Calculations with PBE+D3(BJ), run in VASP, are used to find the pressure that brings the lattice parameter c of Sn2SeS3 (P3m1) to 11.253 Å, allowing 0.040 Å either way. The choice is limited, as the calculations can be carried out only at 0, 1, 2 and 4 GPa.

At 0 GPa, the starting point, the result is 11.721 Å. So far the value is too high. Since pressure usually shortens the lattice parameters, the next setting to try is 1 GPa, which gives 11.451 Å. On a straight line through the last two points, the target falls at about 1.7 GPa. The closest setting we can use is 2 GPa, and it yields 11.261 Å. Close enough to the target of 11.253 Å, that result ends the search.